Our target is a defect formation energy of 4.9 eV, within 0.2 eV, among 11 point defects in crystals that contain tantalum. Candidates are calculated one at a time with PBE in Quantum ESPRESSO.

For reference, the table below lists the maximum shift of a host atom of each candidate, taken from earlier calculations.

<table>
<tr><th>candidate</th><th>crystal structure</th><th>defect</th><th>max. shift of a host atom (Å)</th></tr>
<tr><td>TaCu</td><td>R-3m</td><td>Cu-on-Ta antisite, cell of 32 atoms</td><td>0.061</td></tr>
<tr><td>TaCu3Se4</td><td>P-43m</td><td>Se vacancy, cell of 31 atoms</td><td>0.329</td></tr>
<tr><td>TaNb2N3</td><td>P-6m2</td><td>Nb-on-Ta antisite, cell of 24 atoms</td><td>0.012</td></tr>
<tr><td>ZrTaC2</td><td>P4/mmm</td><td>Zr-on-Ta antisite, cell of 32 atoms</td><td>0.055</td></tr>
<tr><td>TaSiC2</td><td>P3m1</td><td>Ta interstitial, cell of 37 atoms</td><td>0.387</td></tr>
<tr><td>LiTa2AgO6</td><td>R3</td><td>Ta vacancy (site 2 of 2), cell of 39 atoms</td><td>1.188</td></tr>
<tr><td>TaNb4N5</td><td>P-6m2</td><td>N vacancy (site 3 of 3), cell of 39 atoms</td><td>0.021</td></tr>
<tr><td>TaMoN2</td><td>Pmm2</td><td>O interstitial, cell of 33 atoms</td><td>0.638</td></tr>
<tr><td>TaNbN2</td><td>P-6m2</td><td>Nb vacancy, cell of 35 atoms</td><td>0.158</td></tr>
<tr><td>TiTaCN</td><td>P4/mmm</td><td>Ti vacancy, cell of 31 atoms</td><td>0.067</td></tr>
<tr><td>K2TaNbO6</td><td>P4/mmm</td><td>K vacancy, cell of 29 atoms</td><td>0.102</td></tr>
</table>

Earlier work on point defects in crystals that contain tantalum shows that their maximum shift of a host atom and defect formation energy mostly rise together: a larger maximum shift of a host atom tends to mean a higher defect formation energy. This informs our choice.

The first candidate is the K vacancy in K2TaNbO6, with a defect formation energy of 4.2 eV. Since the value is too low, the next candidate should have a larger maximum shift of a host atom. We chose the Nb vacancy in TaNbN2, with 0.158 Å, and found 3.5 eV. The rule of thumb fails for the Nb vacancy in TaNbN2, whose result moved away from the target. The maximum shift of a host atom is clearly not all that counts, but we keep going. To bring the result up, we pick a crystal with a larger maximum shift of a host atom, namely the Se vacancy in TaCu3Se4 (0.329 Å), and obtain 3.6 eV. Being below the target, this calls for a candidate with a larger maximum shift of a host atom. The Ta interstitial in TaSiC2, at 0.387 Å, gives 4.9 eV. This is close enough to 4.9 eV to satisfy the tolerance, and we take this crystal as the result.